### Tuning CrFeNi2P2 (P-62m) to a set in-plane stress through the biaxial strain in the (0001) plane

Target: an in-plane stress of 3.89 GPa for CrFeNi2P2 (P-62m), within 0.80 GPa. The biaxial strain in the (0001) plane is varied. Runs use PET-OMat-S in UPET. Runs are available only at -3, -1.5, +1.5 and +3 %.

At -1.5 %, the first run gives -3.40 GPa.

The value so far is too low. Since more stretching needs more tensile stress, the next setting is +3 %. It gives 7.17 GPa.

The last two runs, joined by a straight line, point to about +1.6 %. The closest available setting is +1.5 %, which gives 4.29 GPa.

That is close enough to 3.89 GPa. Search done after three runs.